We're searching for the biaxial strain in the (001) plane that gives CaMnPb2 (I4/mmm) a density of 7.86 g/cm³, plus or minus 0.01 g/cm³, by running SevenNet-l3i5 in SevenNet at several settings. Runs exist for -1, 0, +1 and +2 %. Those are the only settings we can pick from.

Starting at +2 %, the result is 7.83 g/cm³. The current value is too low. It is known that stretching a crystal usually lowers its density. Following that, the next setting is 0 %, with a result of 7.90 g/cm³.

Using a straight line through the two latest runs, we'd expect the target at about +1.1 %. We run the nearest setting, +1 %, and get 7.86 g/cm³. That meets the target of 7.86 g/cm³ within the tolerance. The search took three runs in total.